This search looks for the pressure that gives Ba2ZrTiO6 (Pmm2) a minimum direct gap of 2.710 eV, within 0.009 eV. All runs use PBE in CP2K. We relaxed the structures with PBEsol first and then ran the calculations on them. The available settings are 0, 3, 6 and 9 GPa, and no others can be run.

Starting at 9 GPa, we get 2.568 eV.

The first run already used the setting at one end of the range, and the result came out too low. That leaves only the settings on one side, so the next run uses 6 GPa, which gives 2.638 eV.

A linear estimate based on the last two runs lands at about 2.9 GPa. The run at the nearest setting, 3 GPa, gives 2.710 eV.

This is close enough to 2.710 eV: 3 GPa gives 2.710 eV. That makes three runs altogether.